At which share of S replaced by Se does the transverse speed of sound of Li3PS4 (I-42m) reach 1.69 km/s, within 0.04 km/s? Calculations with LDA in the unnamed plane-wave code are used to answer this question. Within this study, a crystal can be computed at 25, 50, 75 and 100 % only.

At 100 %, the starting point, the calculation returns 1.59 km/s. The search began at the very edge of the available settings, and that first result fell short. The next step was therefore 75 %, and it produced 1.77 km/s. This search finds no suitable setting. The results for the neighbouring settings 75 % and 100 % enclose 1.69 km/s, though neither comes within the tolerance. The nearer result belongs to 75 %, at 1.77 km/s, and a linear interpolation between the pair meets the target at about 86 %.